Finding the strain along [100] under uniaxial stress that gives TaNbP4 (Cm) a chosen density

Which strain along [100] under uniaxial stress gives TaNbP4 (Cm) a density of 6.93 g/cm³? A deviation of up to 0.01 g/cm³ is accepted. The density is calculated with PBEsol in VASP. Only 0, +1.2, +2.4 and +3.6 % are open to calculation.

The first setting tried is +1.2 %. It yields 7.01 g/cm³. So far the result is too high. We know that stretching a crystal usually lowers its density. That points to +2.4 %, which gives 6.97 g/cm³. The linear estimate from the last two runs is about +3.6 %. We take +3.6 %, the nearest available, and obtain 6.93 g/cm³. This is within the tolerance. The search ends.